One candidate at a time, AM05 calculations in VASP 6.6.1 give the Young's modulus of 11 crystals of four elements, until one reaches 119.3 GPa within 7.0 GPa. Earlier calculations give the volume per atom of each candidate, listed below.

```json
[
  {"candidate": "GaInCu2O4 (P-3m1)", "volume per atom (Å³)": 12.3},
  {"candidate": "Ba2TiSnO6 (Fm-3m)", "volume per atom (Å³)": 13.3},
  {"candidate": "Cs2YAgI6 (Fm-3m)", "volume per atom (Å³)": 43.3},
  {"candidate": "NaLi2AgSe2 (P-4m2)", "volume per atom (Å³)": 20.9},
  {"candidate": "Mg2ZrTiO6 (P4/mmm)", "volume per atom (Å³)": 12.3},
  {"candidate": "ScGaCu2O4 (P-3m1)", "volume per atom (Å³)": 11.8},
  {"candidate": "Cd2PbSe2S (P-3m1)", "volume per atom (Å³)": 23.5},
  {"candidate": "Ca3Ag3AsP2 (P-62m)", "volume per atom (Å³)": 19.7},
  {"candidate": "Cs2YAgCl6 (Fm-3m)", "volume per atom (Å³)": 30.6},
  {"candidate": "Sr2TiPbO6 (P4/mmm)", "volume per atom (Å³)": 13.7},
  {"candidate": "Mg2AlCuSe4 (I-42m)", "volume per atom (Å³)": 23.8}
]
```

Among crystals of four elements, a larger volume per atom has mostly gone with a lower Young's modulus in earlier results. The search uses this as a guide.

The search begins with Mg2ZrTiO6, at 204.3 GPa. Since the value exceeds the target, Cd2PbSe2S follows, with a larger volume per atom (23.5 Å³) and a result of 71.3 GPa. The last two results, joined by a straight line, point to a volume per atom of about 19.5 Å³. The nearest candidate left is Ca3Ag3AsP2 (19.7 Å³), which gives 114.3 GPa. The result is within tolerance, and the search ends with this crystal after three runs.